# Searching crystals that contain tantalum for a chosen maximum zone-centre phonon frequency without LO shift

The task is to find which of 10 crystals that contain tantalum comes to a maximum zone-centre phonon frequency without LO shift of 812 cm⁻¹, allowing 20 cm⁻¹. The candidates are calculated with WC in SIESTA 5.4.2, one at a time.

The table below lists the mean nearest-neighbour distance of each candidate, taken from earlier calculations.

```
candidate     structure  mean nearest-neighbour distance (Å)
TiTaCN           P4/mmm                                2.167
TaC           rock salt                                2.227
ScTaO4             Cmmm                                1.994
ZrTaSi2            R-3m                                2.590
Li2TaSe2          P-4m2                                2.575
TaFeSb     half-Heusler                                2.560
TaNbAl2O8            Cm                                1.869
TaNbAl6            Cmmm                                2.709
TaAlO4             Cmmm                                1.945
Ta3Nb              Cmmm                                2.842
```

For crystals that contain tantalum, previous calculations suggest that a larger mean nearest-neighbour distance usually goes together with a smaller value of the maximum zone-centre phonon frequency without LO shift. The search made use of this trend.

The search starts with TaNbAl6, which gives 402 cm⁻¹.

The result lies below the target, so TiTaCN is tried next, as its mean nearest-neighbour distance is smaller (2.167 Å). It gives 627 cm⁻¹.

Since the result is below the target, a crystal with a smaller mean nearest-neighbour distance is chosen next. This is TaNbAl2O8, whose mean nearest-neighbour distance is 1.869 Å, and it gives 949 cm⁻¹.

The last two results give a straight line. The target lies at a mean nearest-neighbour distance of about 1.996 Å. Of the candidates left, ScTaO4 is closest (1.994 Å). It gives 818 cm⁻¹.

Since this lies within the tolerance, this crystal is the one being searched for.